The task is to find the strain along [110] under uniaxial stress at which MgAlHC (P4/mmm) has a uniaxial stress of 2.1 GPa, within 0.2 GPa, using r2SCAN calculations in VASP 6.6.1. Not every setting is open to calculation. Runs can be carried out at -1.5, -0.75, +0.75 and +1.5 % only.

The search opens at -1.5 %, with a result of -2.4 GPa. It is well established that more stretching needs more tensile stress. Given that the current value is too low, -0.75 % is the natural next choice, and it yields -1.2 GPa. A straight line through the last two runs reaches the target at about +1.31 %. The nearest available setting is +1.5 %, which gives 2.1 GPa. Close enough: the search is complete.